Films with (100) faces: selection by electron affinity

Which of 13 films with (100) faces has an electron affinity of 1.8 eV, within 0.2 eV? To answer this, the electron affinity is calculated for one candidate at a time with revTPSS in VASP 6.6.1. The calculations start from structures previously relaxed with PBE.

The following table lists the band gap of each candidate, known from earlier calculations.

```
candidate        crystal structure                     film  band gap (eV)
AlBiO3(100)                   C2/m                   11.8 Å            2.5
Al3As2N(100)                 I-4m2                    9.4 Å            0.5
CsAuBr3(100)                I4/mmm                   15.9 Å            1.2
AlInSbN3(100)                    –  10 Å, Sb at the surface            1.9
GeSnO4(100)                   Cmmm                   13.1 Å            0.8
ZrTiO4(100)                   P2_1                    9.9 Å            2.7
HfO2(100)                 P4_2/nmc                    9.0 Å            3.3
Al2SbAs(100)                 P-4m2                   10.6 Å            0.5
GaInP2(100)                 Pmn2_1                    8.1 Å            1.8
HfGeO4(100)                   Cmmm                    9.8 Å            0.7
SiO2(100)                 P4_12_12                   12.7 Å            2.5
TiSiO4(100)                   Cmmm                    9.5 Å            0.8
BaSrZrHfO6(100)                I-4                    8.8 Å            3.8
```

Among films with (100) faces, a larger band gap has mostly gone with a smaller electron affinity in earlier results. The choice of candidate follows this.

1. The search starts with GeSnO4(100), whose electron affinity is found to be 7.2 eV.
2. Since the result exceeds the target, the next candidate is BaSrZrHfO6(100), with a larger band gap of 3.8 eV. Its result is 2.0 eV.

The result matches the target of 1.8 eV within the tolerance, so this is the crystal that was looked for.